Surface energy screening of films that contain iron against a target value

The aim is to find which of 13 films that contain iron has a surface energy of 2.730 J/m², to within 0.080 J/m². The surface energy is calculated for one candidate at a time with PBEsol in VASP. The mean nearest-neighbour distance of each candidate is known from earlier calculations and is listed below.

\begin{tabular}{lrrr}
\hline
candidate & crystal structure & film & mean nearest-neighbour distance (Å) \\
\hline
MnFeCo(100) & I4mm & 4.2 Å & 2.39 \\
FeNi2Pt(110) & Pmmm & 4.2 Å & 2.44 \\
FeMo(010) & Cmme & 8.3 Å & 2.50 \\
Fe2B(101) & I4/mcm & 8.0 Å & 2.06 \\
MnFe2(001) & Fmmm & 5.9 Å & 2.37 \\
RbFe2As2(101) & I4/mmm & 7.2 Å & 2.52 \\
FeSn2(101) & I4/mcm & 6.1 Å & 2.58 \\
ScTaFeRu(110) & P4mm & 4.4 Å & 2.46 \\
FeNi3(100) & Pmmn & 8.0 Å & 2.43 \\
NaFe2Sb2(100) & I4/mmm & 6.9 Å & 2.61 \\
FeCo3(110) & Pmmm & 6.0 Å & 2.42 \\
Fe4Co(001) & I4/mmm & 7.0 Å & 2.41 \\
TaFeSb(110) & half-Heusler & 8.3 Å & 2.45 \\
\hline
\end{tabular}

In earlier work on films that contain iron, those with a larger mean nearest-neighbour distance were mostly found to have a lower surface energy. Candidates are picked with this in mind. Starting with FeNi2Pt(110) gives a surface energy of 2.051 J/m². The value falls short of the target, so the next candidate should have a smaller mean nearest-neighbour distance. MnFe2(001), at 2.37 Å, gives 2.961 J/m². Linear estimate from the last two results: mean nearest-neighbour distance about 2.39 Å. Closest remaining candidate: MnFeCo(100), at 2.39 Å. Result: 2.795 J/m². The result is within tolerance of the target, which identifies this as the crystal sought.